## Adjusting biaxial strain in the (10-10) plane to reach a chosen volume per atom in ZnAlAsS (R3m)

This search varies the biaxial strain in the (10-10) plane for ZnAlAsS (R3m). The target volume per atom is 22.127 Å³, within 0.040 Å³. Each run is a calculation with r2SCAN in the unnamed plane-wave code. Runs are possible only at 0, +1, +2 and +3 %.

The first run, at 0 %, gives 21.272 Å³. The value is too low. We know that stretching a crystal usually gives it more volume. So we move to +2 %. The result is 21.836 Å³.

A straight line through the last two runs reaches the target at about +3.0 %. The nearest available setting is +3 %. It gives 22.125 Å³. This is within the tolerance. The search ends.